Finding a crystal with a given Young's modulus among crystals of space group P2_1/c

Which of 15 crystals of space group P2_1/c has a Young's modulus of 36.60 GPa, within 7.00 GPa? We calculate the Young's modulus with SevenNet-l3i5 in SevenNet, one candidate at a time. Earlier calculations give the volume per atom of each candidate, listed in the table below.

| candidate | volume per atom (Å³) |
|---|---|
| ScTaO4 | 12.19 |
| Ba2As2O5 | 18.70 |
| CoAgBi4 | 25.85 |
| PdPtTe4 | 25.14 |
| Ca2TaBiO6 | 14.22 |
| YNbO4 | 13.62 |
| HfNbO4 | 12.56 |
| YScAl2O6 | 11.75 |
| NbGaO4 | 10.35 |
| TiTaO4 | 11.57 |
| LuScAl2O6 | 11.26 |
| TaNbO4 | 12.18 |
| CoAgP4 | 15.66 |
| LaLuAl2O6 | 12.96 |
| HfSe2O6 | 16.82 |

We pick candidates with one trend in mind. In earlier results for crystals of space group P2_1/c, a larger volume per atom mostly came with a lower Young's modulus. First we calculate CoAgBi4 and obtain 18.47 GPa. The value is too low, so we choose PdPtTe4, which has a smaller volume per atom of 25.14 Å³. The calculation gives 40.67 GPa. That meets the target of 36.60 GPa within the tolerance, so this is the crystal we wanted.